The aim is to find the biaxial strain in the (001) plane at which the density of K2Se (antifluorite) comes to 2.28 g/cm³, within 0.01 g/cm³. Calculations with SevenNet-0 in SevenNet are used for this. The runs are restricted to the settings -1.5, 0, +1.5 and +3 %. Intermediate values cannot be computed.

A first run is made at 0 %. It gives 2.24 g/cm³.

As stretching a crystal usually lowers its density, and the present result is too low, the setting −1.5 % lies on the appropriate side. Its run gives 2.28 g/cm³.

This value meets the tolerance, and no further runs are needed.